Which of 11 crystals that contain mercury has a Young's modulus of 21.62 GPa, within 2.00 GPa? The Young's modulus is calculated with MACE-MPA-0 in MACE 0.3.16, one candidate at a time.

Table: mean nearest-neighbour distance of each candidate, from earlier calculations.

```
candidate	mean nearest-neighbour distance (Å)
Mg3Zn2HgO6 (C2)	2.0166
Ba2CdHgO4 (Pmn2_1)	2.3737
Mg3HgSe2S2 (P3m1)	2.5399
Al4FeHgS8 (F-43m)	2.4027
CdHg2Te3 (P3m1)	2.8787
Mg3Hg5SeS7 (P3m1)	2.5422
Zn2HgO3 (R-3m)	2.0826
Li6HgCl8 (Fm-3m)	2.6290
RbCd3HgAs3 (Pmm2)	2.8941
ZnCd2Hg3Te6 (P1)	2.7982
ZnHgSe2 (Pna2_1)	2.5433
```

Among crystals that contain mercury, a larger mean nearest-neighbour distance has mostly gone with a lower Young's modulus in earlier results, and the search uses this.

The calculation for ZnHgSe2, the first candidate, yields 47.08 GPa.

Since that is too high, ZnCd2Hg3Te6, with a larger mean nearest-neighbour distance of 2.7982 Å, is next. Result: 36.67 GPa.

The value exceeds the target, so the next candidate has a larger mean nearest-neighbour distance. RbCd3HgAs3, at 2.8941 Å, gives 22.14 GPa.

This crystal is the one sought, and the search ends here.